Which of these 12 crystals of space group Pmm2 has a band gap of 2.0 eV, within 0.1 eV? We calculate the band gap for one candidate at a time, using PBEsol in the unnamed code.

Here is the mean nearest-neighbour distance for each candidate, as found in earlier calculations:

| candidate | mean nearest-neighbour distance (Å) |
|---|---|
| Ca2LaTaO6 | 2.0460 |
| AlCd2AgTe4 | 2.6752 |
| MgTi2PbO6 | 1.9247 |
| ZrNb3N4 | 2.1939 |
| Ti2SnPb3O9 | 2.0288 |
| TiNbPb2O6 | 2.1007 |
| Al2In2SbAsP2 | 2.4855 |
| Zr2Hf4Ni3Pt3Ge6 | 2.5710 |
| ZrSn2Pb3O9 | 2.1299 |
| MgZr2PbS6 | 2.4371 |
| InBAsP | 2.1961 |
| CaVAsBr | 2.5851 |

Earlier results tell us something useful about crystals of space group Pmm2: when the mean nearest-neighbour distance is larger, the band gap is mostly smaller. This guides which candidate we pick. The first candidate is MgTi2PbO6, which gives 2.6 eV. The value is above the target. We move to a larger mean nearest-neighbour distance and pick TiNbPb2O6, with 2.1007 Å, which gives 0.0 eV. A straight line through the last two results puts the target at a mean nearest-neighbour distance of about 1.9653 Å. Of the crystals left, Ti2SnPb3O9 comes nearest, with 2.0288 Å, and it gives 2.0 eV. This crystal meets the target of 2.0 eV, so no more candidates need to be checked. In total the search took three runs.